# Determination of the pressure at which Si3Ge3N8 (Cc) attains a target lattice parameter c

We searched for the pressure that brought the lattice parameter c of Si3Ge3N8 (Cc) to 5.7724 Å, within 0.0090 Å, using PBE calculations performed with VASP. The grid of settings comprised 0, 5, 10 and 20 GPa only.

At 0 GPa, the initial calculation yielded 5.8231 Å.

The result was too high. It is known that pressure usually shortens the lattice parameters. The search therefore moved to 5 GPa, and this run gave 5.7758 Å.

This lay close enough to the target of 5.7724 Å, and the search stopped after two runs.